Problem: 12 crystals that contain indium are candidates for a band gap of 3.0 eV, within 0.2 eV. We calculate them one by one with HSE06 in VASP. Before these calculations, the crystal structures were relaxed with r2SCAN. Each candidate's mean atomic mass is available from the start:

| candidate | mean atomic mass (u) |
|---|---|
| AlGa4In3Sb8 (Pm) | 102 |
| Ga5InAs5P (P1) | 72 |
| Sc2GaInO6 (R3) | 37 |
| AlIn7Sb2N6 (Pm) | 72 |
| AlIn4Sb5 (Cm) | 110 |
| GaIn5Sb3As3 (Cm) | 103 |
| Al3In3Sb4As2 (P3m1) | 89 |
| Li2AlInSeS3 (P1) | 41 |
| AlGa2InAs4 (P-42m) | 73 |
| SrIn2As2 (P6_3/mmc) | 93 |
| Sc2In2N3F3 (C2) | 42 |
| AlGaInSb3 (P6_3mc) | 96 |

Guide: in earlier results for crystals that contain indium, the band gap is mostly smaller where the mean atomic mass is higher. Candidate 1 is Al3In3Sb4As2, which gives 0.4 eV. Too low, so the next pick has a lower mean atomic mass: Sc2In2N3F3, 42 u, giving 2.9 eV. This crystal meets the tolerance and ends the search.